# Identification of a crystal with a given density of states near the Fermi level among crystals that contain zirconium

The aim is to identify, among 14 crystals that contain zirconium, a crystal with a density of states near the Fermi level within 0.03 states/eV per atom of 0.64 states/eV per atom. The density of states near the Fermi level is obtained with MS-B86bl in VASP for a single candidate at a time.

The mean nearest-neighbour distance of each candidate, known from earlier calculations, is listed in the table below.

<table>
<tr><th>candidate</th><th>structure</th><th>mean nearest-neighbour distance (Å)</th></tr>
<tr><td>ZrNi4Cu</td><td>F-43m</td><td>2.48</td></tr>
<tr><td>ZrHfAl4</td><td>F-43m</td><td>2.80</td></tr>
<tr><td>Zr3In</td><td>I4/mmm</td><td>3.09</td></tr>
<tr><td>MgZr3</td><td>I4/mmm</td><td>3.14</td></tr>
<tr><td>ZrNiGe</td><td>P6_3mc</td><td>2.49</td></tr>
<tr><td>Zr2AlN</td><td>R-3m</td><td>2.45</td></tr>
<tr><td>ZrNi4Sn</td><td>F-43m</td><td>2.56</td></tr>
<tr><td>ZrZnNi4</td><td>F-43m</td><td>2.50</td></tr>
<tr><td>ZrInNi4</td><td>F-43m</td><td>2.56</td></tr>
<tr><td>Zr3Sn</td><td>I4/mmm</td><td>3.07</td></tr>
<tr><td>ZrCo</td><td>CsCl type</td><td>2.77</td></tr>
<tr><td>ZrP</td><td>P6_3/mmc</td><td>2.62</td></tr>
<tr><td>ZrTaCo4Si4</td><td>Cmmm</td><td>2.34</td></tr>
<tr><td>Zr3Ag</td><td>I4/mmm</td><td>3.05</td></tr>
</table>

The selection is guided by a trend found earlier for crystals that contain zirconium: those with a larger mean nearest-neighbour distance tend to have a higher density of states near the Fermi level. The search begins with Zr3Ag. Its density of states near the Fermi level is calculated to be 1.18 states/eV per atom. Being too high, this result points to a crystal with a smaller mean nearest-neighbour distance. The choice falls on ZrNi4Sn (2.56 Å), which yields 0.84 states/eV per atom. This is too high, so a crystal with a smaller mean nearest-neighbour distance is taken next: ZrTaCo4Si4, whose mean nearest-neighbour distance is 2.34 Å. It gives 0.40 states/eV per atom. According to a linear estimate, a mean nearest-neighbour distance of approximately 2.46 Å should meet the target. The nearest of the remaining crystals is Zr2AlN, whose mean nearest-neighbour distance is 2.45 Å, and the calculation gives 0.36 states/eV per atom. Against the expected tendency, Zr2AlN lies further from the target. Evidently the mean nearest-neighbour distance does not determine the result alone. The search proceeds. A larger mean nearest-neighbour distance is called for, as the last value was too low. For ZrZnNi4, with a mean nearest-neighbour distance of 2.50 Å, the calculation gives 0.63 states/eV per atom. Its value lies within the tolerance, and this crystal is accordingly the one that was sought. The search required five runs.